### TaNbCN (P3m1): adjusting biaxial strain in the (0001) plane to reach a set density

Goal: a density of 11.35 g/cm³ (within 0.01 g/cm³) for TaNbCN (P3m1), reached by changing the biaxial strain in the (0001) plane. Calculations were done with PET-OMat-S in UPET 0.3.1. The possible settings were -0.5, 0, +0.5 and +1 %, and runs were restricted to these.

At +1 %, the first calculation gave 11.13 g/cm³. Because stretching a crystal usually lowers its density and the last result was too low, the next setting followed directly: 0 %. Its run gave 11.28 g/cm³. Following a straight line through the last two points, the target should be reached near −0.47 %. We used −0.5 %, the nearest available setting, and obtained 11.35 g/cm³. The value was within the tolerance, so we stopped after three runs.